### Which of the crystals that contain germanium has the target transverse speed of sound?

This search covers 11 crystals that contain germanium. The goal is a transverse speed of sound of 2.06 km/s within 0.10 km/s, and we calculate candidates one at a time using SevenNet-0 in SevenNet.

For each candidate, the mean nearest-neighbour distance from earlier calculations is as follows.

\begin{tabular}{lrr}
\hline
candidate & structure & mean nearest-neighbour distance (Å) \\
\hline
Mg2SiGeN4 & P2\_1 & 1.87 \\
Mg2SiGeN4 & Pc & 1.87 \\
PdRuSiGe & Pmn2\_1 & 2.44 \\
HfGeO4 & Pc & 1.88 \\
Si2GeSnO8 & P-1 & 1.82 \\
HfTiSiGeO8 & Imm2 & 1.87 \\
InFe2Co4Ge & R-3m & 2.43 \\
Li2CoGeO4 & P2/m & 2.00 \\
Ge3As4 & P6\_3 & 2.49 \\
Zr3Co3Si2Ge & P-62m & 2.54 \\
GePb3S4 & P4/mmm & 2.87 \\
\hline
\end{tabular}

For crystals that contain germanium, earlier calculations suggest that the mean nearest-neighbour distance and the transverse speed of sound tend to move in opposite directions: a larger mean nearest-neighbour distance mostly means a lower transverse speed of sound. That guides which candidate to try. First up is Mg2SiGeN4 (P2_1), with a transverse speed of sound of 4.72 km/s. Being too high, this points towards a larger mean nearest-neighbour distance. The candidate Zr3Co3Si2Ge, with a mean nearest-neighbour distance of 2.54 Å, gives 2.77 km/s. From a straight line through the last two results, the target lies at a mean nearest-neighbour distance of about 2.78 Å. The best match left is GePb3S4, with 2.87 Å, and it gives 1.99 km/s. This crystal meets the requirement, which finishes the search after three runs.